Here the task is to find the biaxial strain in the (0001) plane that brings the density of BiTeCl (P6_3mc) to 6.25 g/cm³, with a tolerance of 0.01 g/cm³. The runs are done with PBE+D3(BJ) in VASP. I can only run the calculation at 0, +1.5, +3 and +4.5 %, so I will restrict the search to these settings.

At 0 % I obtain 6.36 g/cm³. I have a value that is too high. Because stretching a crystal usually lowers its density, the next setting to try is +3 %, and it yields 6.23 g/cm³. With the target somewhere between the results at 0 % and +3 %, I choose +1.5 % next. There I get 6.29 g/cm³. I end the search without a match. Settings +1.5 % and +3 % bracket 6.25 g/cm³, yet both miss it by more than the tolerance. I report +3 %, the closer one, with 6.23 g/cm³, and note that linear interpolation puts the target near +2.5 %.